For BN (P-6m2), we search for the biaxial strain in the (0001) plane that gives a density of 2.312 g/cm³ within 0.007 g/cm³, using r2SCAN+rVV10 in VASP 6.6.1. A run is possible at 0, +1, +2 and +3 %, and at no setting in between or beyond.

The first run, at +3 %, gives 2.219 g/cm³. The value so far is too low. Since stretching a crystal usually lowers its density, the search moves to +2 %, which gives 2.263 g/cm³. Drawing a straight line through the last two results, we expect the target at about +0.9 %. The run at +1 %, the nearest option, yields 2.309 g/cm³. The target, 2.312 g/cm³, is reached within the tolerance, and the search stops.